The target is a change in volume per atom of -5.2 % for TaNbCo6 (P4/mmm), to within 0.2 %. The setting varied is pressure, and each run uses PBE in SIESTA. The data cover the settings 4, 8, 12 and 16 GPa and no others.

A first calculation at 8 GPa returns -2.8 %. The result exceeds the target. To find the direction, a second run follows at 12 GPa and yields -4.0 %.

A straight line through the last two runs reaches the target at about 16.0 GPa. The nearest available setting is 16 GPa, which gives -5.2 %. The search is complete after three runs, since the result lies within the tolerance.